## Searching crystals that contain molybdenum for a target minimum direct gap

We want a crystal among 9 crystals that contain molybdenum whose minimum direct gap is 1.65 eV to within 0.05 eV. Each candidate is calculated separately with WC in Quantum ESPRESSO 7.5. The calculations start from structures that had already been relaxed with PBEsol. The candidates and their known mean atomic masses:

| candidate | mean atomic mass (u) |
|---|---|
| BaMo2Se2O11 (Cmc2_1) | 41.4 |
| Tl2MoO6 (P-31m) | 66.7 |
| La2MoO6 (P-31m) | 52.2 |
| Al2MoO6 (P-31m) | 27.3 |
| Mg2CrMoO8 (Amm2) | 27.0 |
| MgMoN2 (P6_3/mmc) | 37.1 |
| In2MoO6 (P-31m) | 46.8 |
| W3MoO12 (P4/mmm) | 52.5 |
| MgZnMo2O8 (P2) | 34.1 |

In earlier results on crystals that contain molybdenum, the minimum direct gap was mostly smaller for those with a higher mean atomic mass. This trend guides the choice. Tl2MoO6 is calculated first and gives 1.16 eV. This is too low, so the next candidate has a lower mean atomic mass: W3MoO12, at 52.5 u. It gives 0.27 eV. W3MoO12 goes against the rule of thumb, since its result lies further from the target. The mean atomic mass alone does not decide the outcome. To raise the value, the next choice has a lower mean atomic mass: Mg2CrMoO8, with 27.0 u, giving 2.63 eV. The last two results, joined by a straight line, point to a mean atomic mass of roughly 37.6 u. Among those left, MgMoN2 is closest at 37.1 u, and its result is 1.65 eV. The result meets the target, so this crystal ends the search.